## Which of the crystals that contain sodium has the wanted effective hole mass

The task is to find, among 13 crystals that contain sodium, a crystal with an effective hole mass of 2.9 mₑ, to within 0.1 mₑ. Each candidate is calculated separately with PBEsol in GPAW. The following table gives the band gap of the candidates, taken from earlier calculations.

| candidate | structure | band gap (eV) |
|---|---|---|
| Na4Se5S | Cm | 0.551 |
| NaBeBi | P6_3/mmc | 0.753 |
| Na10In2Se7S | Pm | 1.488 |
| NaGaH4 | P4_2/nmc | 3.557 |
| NaLiGa2Se4 | C222_1 | 1.919 |
| KNaSe | P4/nmm | 2.022 |
| K3Na3Cu6As4 | Cm | 0.730 |
| NaYSn2O6 | P4/mmm | 1.598 |
| Na2TeO3 | P-3 | 3.272 |
| NaScTi2O6 | P4/mmm | 1.421 |
| Na4WMoO8 | F-43m | 4.552 |
| NaCuS | P4/nmm | 0.340 |
| Na2Te3 | Cmce | 0.360 |

Earlier results for crystals that contain sodium show that those with a larger band gap mostly have a larger effective hole mass. This guides the choice of the next candidate.

The search begins with Na4WMoO8, which gives 5.2 mₑ. Since the value is above the target, the next choice is KNaSe, whose band gap is smaller at 2.022 eV. The result is 2.5 mₑ. The value is too low. Na2TeO3, with a larger band gap of 3.272 eV, comes next and gives 2.9 mₑ. The search ends with this crystal, which meets the target after three runs.